## Films that contain selenium: locating a crystal with a prescribed ionisation energy

Among 14 films that contain selenium, the aim was to find one with an ionisation energy of 5.771 eV within 0.050 eV. The ionisation energy was calculated for one candidate at a time with LDA in CP2K. Prior to these calculations, the structures were relaxed with PBE.

The band gap of each candidate, known from earlier calculations, is listed below.

| candidate | crystal structure | film | band gap (eV) |
|---|---|---|---|
| Sc2GeTe3Se(100) | Imm2 | 14.5 Å | 0.51 |
| CdSn2Te2Se(010) | P2_1/m | 8.8 Å | 0.61 |
| Cd3TeSe2(11-20) | P3m1 | 6.7 Å | 1.36 |
| In2SeS(100) | Pmn2_1 | 8.2 Å | 1.16 |
| ZnCdSe2(11-20) | R3m | 4.2 Å | 2.09 |
| CdPbTeSe(11-20) | R3m | 8.7 Å | 1.54 |
| GaCuSeS(010) | Cc | 3.9 Å | 1.91 |
| MgZnSe2(11-20) | R3m | 8.3 Å | 2.05 |
| GaCuSe2(110) | I-42d | 4.0 Å | 1.72 |
| ZnCd3Se2S2(010) | Cm | 6.3 Å | 1.56 |
| Cs2Rb2Se3S3(010) | Cm | 11.9 Å | 0.88 |
| Sc4Se2SO3(100) | C2 | 4.4 Å | 1.58 |
| Ga2SeS2(100) | Imm2 | 3.7 Å | 2.31 |
| Ti3Se4(0001) | P6_3/m | 5.3 Å | 0.17 |

Among films that contain selenium, earlier results showed that the ionisation energy was mostly higher where the band gap was larger, and candidates were chosen accordingly.

For Ti3Se4(0001), the first crystal calculated, the result was 4.715 eV.

Since the value fell short of the target, the next candidate had a larger band gap. This was CdPbTeSe(11-20) (1.54 eV), which gave 5.304 eV.

The result was too low, so a crystal with a larger band gap was chosen next: ZnCdSe2(11-20), with a band gap of 2.09 eV. It gave 5.965 eV.

From the last two results, a straight line indicated a band gap of about 1.93 eV. Of the crystals not yet calculated, GaCuSeS(010) (1.91 eV) was closest and gave 5.803 eV.

This matched the target of 5.771 eV within the tolerance, so this crystal was the one being looked for.